This search goes through 13 crystals that contain potassium until one reaches a mean nearest-neighbour distance of 2.985 Å within 0.040 Å. Calculations use PET-OMat-S in UPET 0.3.1, one candidate at a time. The mean atomic mass of each candidate is already known:

| candidate | mean atomic mass (u) |
|---|---|
| KNaMnF4 (I4mm) | 27.57 |
| KOs2S6 (Fd-3m) | 67.99 |
| KMnF3 (cubic perovskite) | 30.21 |
| KNaNiF4 (I4mm) | 28.11 |
| KCuTe (P4/nmm) | 76.75 |
| KNa2N9 (C2/m) | 17.60 |
| KCoF3 (P4/mmm) | 31.01 |
| KLiSe (P4/nmm) | 41.67 |
| KAg (P4/mmm) | 73.48 |
| KBeSb (P6_3mc) | 56.62 |
| KNbO3 (R-3) | 36.00 |
| KPdF3 (cubic perovskite) | 40.50 |
| K3SbSe4 (R3c) | 69.37 |

In earlier results for crystals that contain potassium, the mean nearest-neighbour distance is mostly larger where the mean atomic mass is higher. The search relies on this within these crystals. The first candidate is KPdF3, with a mean nearest-neighbour distance of 2.328 Å. The value falls short. KOs2S6, with a higher mean atomic mass of 67.99 u, is tried next and gives 2.478 Å. The result is below the target. We move to a higher mean atomic mass and try KCuTe (76.75 u), which gives 2.972 Å. This crystal matches the target of 2.985 Å, and the search ends after three runs.